# Finding the biaxial strain in the (001) plane that gives HfTi2VO8 (Cm) a target in-plane stress

This search looks for the biaxial strain in the (001) plane that brings the in-plane stress of HfTi2VO8 (Cm) to 5.82 GPa within 0.70 GPa, using VASP with PBE. The set of settings that can be run is fixed to -3, -1.5, +1.5 and +3 %.

The first run, at +3 %, gives 7.76 GPa.

The result so far is too high. Since more stretching needs more tensile stress, the next run moves to −1.5 %, which gives −4.57 GPa.

We now know the target falls between −1.5 % and +3 %. At +1.5 %, between the two, we get 4.21 GPa.

Neither +1.5 % nor +3 % gives a result within the tolerance, although the target 5.82 GPa lies between them and no setting sits in between. We report +1.5 % as the closest, with 4.21 GPa. Drawing a straight line between the two results suggests the target would be reached near +2.2 %.